Finding the pressure at which TaNb2AsO10 (Pm) reaches a target density

We sought the pressure at which the density of TaNb2AsO10 (Pm) reaches 5.61 g/cm³, within 0.02 g/cm³, using PET-MAD-S 1.6 calculations in UPET. Within this study, runs can be made at 0, 4, 8, 12 and 16 GPa and at no other setting.

Our initial setting of 0 GPa gives 5.37 g/cm³. At this stage the result was too low. It is known that pressure raises the density, so 4 GPa was chosen next, giving 5.51 g/cm³.

The linear estimate from the last two runs is about 6.9 GPa. Choosing the nearest setting, 8 GPa, gives 5.62 g/cm³. This lies within the tolerance, and the search for 5.61 g/cm³ ended after three runs.